The question addressed here is which strain along [110] under uniaxial stress gives Sr2TiMnO6 (P4/mmm) a mean nearest-neighbour distance of 2.109 Å, to within 0.001 Å. Runs are carried out with PET-OMat-S in UPET. The set of permitted settings is limited to -1.2, 0, +1.2 and +2.4 %, and any run must use one of these.

At 0 %, the starting point, the result is 2.102 Å. It is known that stretching a crystal usually moves its atoms apart. With the present value too low, the search therefore moves to +1.2 %, which returns 2.106 Å. The last two points, joined by a straight line, meet the target at around +2.1 %. Taking the nearest available setting, +2.4 %, the result is 2.109 Å. The result is within tolerance, which concludes the search.